Screening films with (110) faces that contain platinum for a chosen work function

Among 13 films with (110) faces that contain platinum, one with a work function of 4.476 eV is sought. The tolerance is 0.030 eV. Candidates are calculated one after another with r2SCAN in the unnamed plane-wave code.

The following table gives the mean nearest-neighbour distance of each candidate. The values come from earlier calculations.

```
candidate           crystal structure                     film  mean nearest-neighbour distance (Å)
Hf4CuAuPt2(110)                     –   9 Å, Au at the surface                                2.755
Li2PtSb(110)                    F-43m                    9.0 Å                                2.619
Ta10CoPtMo8(110)                    –   9 Å, Pt at the surface                                2.678
ZrPtSn(110)              half-Heusler                   13.6 Å                                2.706
Fe3Co5Pt2(110)                      –  10 Å, Pt at the surface                                2.414
Zn2CdCu2AgPt2(110)                  –   9 Å, Cd at the surface                                2.595
Hf4ZnCuPt2(110)                     –   9 Å, Zn at the surface                                2.766
Mg2TaPt3(110)                  P4/mmm                    8.1 Å                                2.707
Hf2InPt2Sb(110)                 I-42d                    8.9 Å                                2.683
TiNbPtRu(110)                       –   9 Å, Pt at the surface                                2.622
Zn2Cu2AgAuPt2(110)                  –   9 Å, Au at the surface                                2.596
Zn2Cu2AgPdPt2(110)                  –   9 Å, Pd at the surface                                2.590
NiPtSi2(110)                   Pmc2_1                    8.8 Å                                2.296
```

Among films with (110) faces that contain platinum, a larger mean nearest-neighbour distance mostly goes with a smaller work function. The search uses this to pick candidates.

The search starts with Ta10CoPtMo8(110). The result is 4.773 eV. The target is lower than this. A larger mean nearest-neighbour distance is needed. Hf4ZnCuPt2(110), with 2.766 Å, yields 4.253 eV. A linear estimate from the last two results gives a mean nearest-neighbour distance of about 2.728 Å. The closest remaining candidate is Mg2TaPt3(110), with 2.707 Å. Its result is 4.474 eV. This value is close enough to the target. No further crystal is checked.